Finding the strain along [001] under uniaxial stress at which MgO2 (Pa-3) reaches a target uniaxial stress

To find the strain along [001] under uniaxial stress that gives MgO2 (Pa-3) a uniaxial stress of 5.8 GPa (within 0.7 GPa), I ran a series of PBEsol calculations in the unnamed code. Only the following settings can be run: -3, -1.5, +1.5 and +3 %.

The first calculation is at +1.5 % and yields 3.1 GPa.

So far the result is too low, and because more stretching needs more tensile stress, the search moves to +3 %. That run gives 5.9 GPa.

That counts as a match for the target, and the search is finished after two runs.